## A target elastic constant C33 among crystals that contain barium

The target is an elastic constant C33 of 73.6 GPa with a tolerance of 9.0 GPa, among 12 crystals that contain barium. Calculations use SevenNet-l3i5 in SevenNet, one candidate at a time.

Each candidate's formation energy is already available from earlier calculations, as shown here.

| candidate | formation energy (eV/atom) |
|---|---|
| Ba2Sr2P2O (I4/mmm) | −1.5696 |
| Ba2RuPbO6 (P4/mmm) | −1.6694 |
| BaZr2PbO6 (P4/mmm) | −2.8004 |
| Ba2ScTaO6 (P4/mmm) | −3.1280 |
| BaSrIrO4 (I4mm) | −1.8875 |
| Ba2SrO3 (P-3m1) | −2.5599 |
| Ba2HfNbO6 (P4/mmm) | −3.0547 |
| BaSrZr2O6 (P4/mmm) | −3.2119 |
| Ba2CuS3 (P-6) | −1.1789 |
| Ba2NbRuO6 (P4/mmm) | −2.3089 |
| BaSrNb2O6 (P4/mmm) | −2.7640 |
| Ba3HfSn2O9 (P4/mmm) | −2.5906 |

The choice follows a trend from earlier results for crystals that contain barium: where the formation energy is higher, the elastic constant C33 is mostly lower. The first calculation, for BaSrZr2O6, gives an elastic constant C33 of 301.5 GPa. The result lies above the target. A crystal with a higher formation energy comes next, Ba2CuS3 (−1.1789 eV/atom), and gives 37.5 GPa. By a linear estimate, the target corresponds to a formation energy of about −1.4569 eV/atom. The next candidate is Ba2Sr2P2O, nearest at −1.5696 eV/atom, which gives 87.3 GPa. The search is complete without a hit. Its guiding rule, applied to the results, places the formation energy of the wanted crystal between −1.5696 eV/atom and −1.1789 eV/atom. All untried candidates fall outside this window. The closest value, 87.3 GPa, was found for Ba2Sr2P2O.